Using MACE-MPA-0 in MACE 0.3.16, the biaxial strain in the (001) plane is varied until the in-plane stress of Si4GeSnC4 (Imm2) lies within 0.400 GPa of -4.505 GPa. The available settings were limited to -2, -1, +1 and +2 %.

The search begins at -1 %, with a result of -2.278 GPa. So far the result is too high, and because more stretching needs more tensile stress, the search moves to -2 %. There the calculation gives -4.774 GPa. That result lies close enough to -4.505 GPa, so no further run is needed. For exactly -4.505 GPa, interpolation between the runs gives about -1.89 %.